The workflow calculates the density of states near the Fermi level of 12 crystals of space group P3m1, one at a time. It stops when a result lies within 0.02 states/eV per atom of 0.12 states/eV per atom. The calculations use PBEsol in Quantum ESPRESSO. Each candidate has a volume per atom from earlier calculations. These values are collected in the following table.

| candidate | volume per atom (Å³) |
|---|---|
| HfNbCN | 11.2 |
| Al3PN2 | 13.2 |
| Al3CuPt | 15.3 |
| ZrMoCN | 11.3 |
| TiMoC | 12.3 |
| Nb4MoCN4 | 10.6 |
| InBSbN | 17.0 |
| Si5Sn3 | 24.7 |
| In3AsN2 | 19.0 |
| GaCuSO | 14.8 |
| Fe2Co3Pd | 11.6 |
| Ga3AsPN | 17.9 |

In earlier results for crystals of space group P3m1, the volume per atom and the density of states near the Fermi level mostly move in opposite directions. Candidates with a larger volume per atom are therefore expected to have a lower density of states near the Fermi level. This guides the choice.

The search starts with Ga3AsPN. The result is 0.09 states/eV per atom.

The result lies below the target. The search moves to a smaller volume per atom. The next candidate is Al3CuPt, with 15.3 Å³. It yields 0.20 states/eV per atom.

From the two latest results, a linear estimate puts the target at a volume per atom of 17.2 Å³. The next candidate is InBSbN, whose volume per atom is 17.0 Å³. The calculation gives 0.13 states/eV per atom.

This crystal meets the tolerance. The search among candidates is complete.